## Worked example: finding the pressure at which Pr3BePSe4 (P-43m) reaches a chosen volume per atom

Here is a search problem. For Pr3BePSe4 (P-43m), at which pressure does the volume per atom come to 28.083 Å³ within 0.060 Å³? The runs use MACE-MPA-0 in MACE 0.3.16. Keep in mind that results can be obtained for 0, 1, 2 and 3 GPa only, so those are the settings we can check.

As a starting point we take 1 GPa, which gives 27.594 Å³. With the result too low, we use a piece of physics: pressure lowers the volume per atom. That puts the next setting at 0 GPa, and the calculation gives 28.043 Å³. This is within the tolerance, so the search ends here.